Among 12 crystals of space group Amm2, the aim was to find one with a mean nearest-neighbour distance of 2.16 Å within 0.03 Å. The mean nearest-neighbour distance was calculated for one candidate at a time with PET-OMAD-S in UPET. The table below lists the mean atomic mass, known in advance for each candidate.

```
candidate   mean atomic mass (u)
La2ZnSi                       93
In3BP3N                       58
Zr2TiNbSi8                    46
WSnO5                         55
TiW2CN2                       76
Cd4Te3Se                     114
Li2Nb3TeS6                    51
TaNbSi2                       83
GeSn4C3                       73
Ga5In3As8                     81
Cd4TeSeS2                     90
Cu3Au3Bi2                    150
```

Candidates were selected using the trend found earlier for crystals of space group Amm2: a higher mean atomic mass mostly came with a larger mean nearest-neighbour distance.

The first candidate was In3BP3N, for which the mean nearest-neighbour distance came out as 2.09 Å.

The value was below the target. A crystal with a higher mean atomic mass, TiW2CN2 at 76 u, was calculated next and yielded 2.15 Å.

This crystal was therefore the one sought, and the search ended.